Using GFN1-xTB in tblite, I looked for the pressure at which the volume per atom of Zr3HfS8 (P-42m) equals 19.3 Å³ to within 0.1 Å³. The settings available to me were limited to 0, 1.5, 3 and 6 GPa.

I began with 0 GPa, which gives 21.0 Å³.

So far the value was too high. It is well established that pressure lowers the volume per atom, so the next setting to try was 1.5 GPa, and it gave 20.3 Å³.

Drawing a straight line through the last two results, I expect the target near 3.6 GPa. I ran the closest available setting, 3 GPa, and got 19.9 Å³.

The linear estimate from the last two runs is about 5.2 GPa. The nearest setting I can use is 6 GPa, which gives 19.3 Å³.

That result lies within the tolerance, so four runs were all it took.